## Finding the pressure that gives SrLi4TeC (R3m) a chosen minimum optical phonon frequency

At which pressure does the minimum optical phonon frequency of SrLi4TeC (R3m) equal 73.89 cm⁻¹, within 1.00 cm⁻¹? Calculations with PET-OMat-S in UPET 0.3.1 settle it. Only 0, 3, 6 and 9 GPa can be used. Other settings are not available for runs.

At 0 GPa, the first calculation gives 59.96 cm⁻¹. No setting lies past the one used first. That first value was too low. The search can therefore move in one direction only. It moves to 3 GPa, which gives 73.54 cm⁻¹. That is close enough to 73.89 cm⁻¹. No further runs are needed.